Which biaxial strain in its plane brings the band gap of GaSe (single layer) to 3.179 eV, within 0.030 eV? HSE06@PBE calculations in GPAW give the answer. Relaxation of the structures was done earlier with PBEsol, not with the method used here. The only available settings are -0.8, 0, +0.8 and +1.6 %.

First run at +1.6 %: 2.560 eV. The opening run took the outermost setting and fell short of the target. This leaves a single direction open. Moving to +0.8 % gives 2.760 eV. The linear estimate from the last two runs is about -0.88 %, so the next run is at -0.8 %, the nearest setting: 3.169 eV. That is close enough to the target of 3.179 eV, and the search stops after three runs.